# Finding the thickness of a film with (11-20) faces at which AlBN2 (P3m1) reaches a target band gap

At which thickness of a film with (11-20) faces the band gap of AlBN2 (P3m1) comes to 2.78 eV, within 0.04 eV, is settled here by calculations with PBEsol+D3(BJ) in GPAW. Relaxed structures were taken from a prior step with r2SCAN. Only the settings 4.3, 5.7, 7.1 and 8.6 Å were available for the runs.

The first run, at 5.7 Å, gives 2.43 eV. The value is too low. Which way to move is not yet known from one run, so 4.3 Å is tried next and gives 1.92 eV. The last step went the wrong way, so the next run is at 7.1 Å, on the other side. It gives 2.55 eV. Moving on in the same direction, the next run is at 8.6 Å and gives 2.80 eV. The tolerance is satisfied at this point, which concludes the search.